We searched for the biaxial strain in the (0001) plane at which W2Mo2Se5S3 (P3m1) had a volume per atom of 18.90 Å³, allowing a deviation of 0.05 Å³. All runs used GFN1-xTB in tblite. We could only run calculations at -1.6, -0.8, 0, +0.8 and +1.6 %, so we limited the search to these settings.

We began with a run at 0 %, which gave 18.40 Å³. We were too low at this stage. Since stretching a crystal usually gives it more volume, we moved to +0.8 %, on the side that should correct this. That run gave 18.65 Å³. Using a linear estimate from the last two runs, we expected the target at about +1.60 %. The run at +1.6 %, the nearest available setting, gave 18.91 Å³. Since this was close enough to the target of 18.90 Å³, no further runs were needed.